### Screening crystals of space group Cm for a chosen band gap

Which of 12 crystals of space group Cm has a band gap of 1.896 eV, within 0.090 eV? To answer this, we calculate the band gap of one candidate after another with PBEsol+D3(BJ) in SIESTA. For each candidate, the volume per atom has already been calculated. The table gives these values.

| candidate | volume per atom (Å³) |
|---|---|
| Ga2SeS | 22.04 |
| MgZnO2 | 11.71 |
| In4BSb2P3 | 24.57 |
| Ga4SbAsP2 | 22.45 |
| Zn2Al3InO8 | 10.40 |
| AlGaInP3 | 21.66 |
| Mg6Cd2SeS7 | 23.25 |
| Ga3InO6 | 11.38 |
| Al2InN3 | 11.92 |
| Al5Sb2As3 | 24.95 |
| Cd2Hg6SeS7 | 25.20 |
| Zn2HgSeS2 | 21.35 |

Since earlier results for crystals of space group Cm show that a larger volume per atom mostly accompanies a smaller band gap, we let the volume per atom guide the choice. We begin with Ga4SbAsP2, for which the calculation gives 0.202 eV. Since the value is too low, the next candidate should have a smaller volume per atom. We choose Zn2Al3InO8 (10.40 Å³), which gives 2.307 eV. Joining the last two results by a straight line, we expect the target at a volume per atom of roughly 12.75 Å³. Among the candidates left, Al2InN3 (11.92 Å³) is nearest, and its result is 1.767 eV. A straight line through the last two results puts the target at a volume per atom of about 11.56 Å³. Of the remaining candidates, MgZnO2 comes nearest (11.71 Å³), and it gives 1.948 eV. This meets the requirement, and the search is complete after four runs.